## Adjusting the strain along [010] under uniaxial stress to set the volume per atom of Al3As2P (Imm2)

Using VASP with PBEsol, we search for the strain along [010] under uniaxial stress at which the volume per atom of Al3As2P (Imm2) comes to 21.93 Å³ within 0.01 Å³. We can run calculations at -1.5, -1, -0.5 and 0 %, and at no other settings.

At 0 %, the starting point, the result is 22.06 Å³. So far the value is too high. Since stretching a crystal usually gives it more volume, the next run moves to the side that this points to, with -1 %, and gives 21.95 Å³. Going the right way, but not yet far enough, we take the next run at -1.5 % and obtain 21.90 Å³. The target of 21.93 Å³ falls in the gap between two neighbouring settings, -1.5 % and -1 %. Since neither result is within the tolerance, there is no setting to report. The best available is -1 %, which gives 21.95 Å³, and a linear estimate between the two places the target at about -1.20 %.